At what thickness of a film with (10-10) faces does the work function of TiTaAlC (P-3m1) reach 4.377 eV, within 0.020 eV? We answer this with calculations using PBE in VASP. Only the following settings are available for runs: 5.3, 8, 10.7 and 13.3 Å.

A first calculation at 8 Å yields 4.041 eV. Too low, but a single point says nothing about the slope. We therefore run at 13.3 Å, which gives 3.922 eV. Wrong direction. A run at 5.3 Å, on the other side, yields 4.379 eV. The value falls within the tolerance, so no further runs are needed. In all, the search took three runs.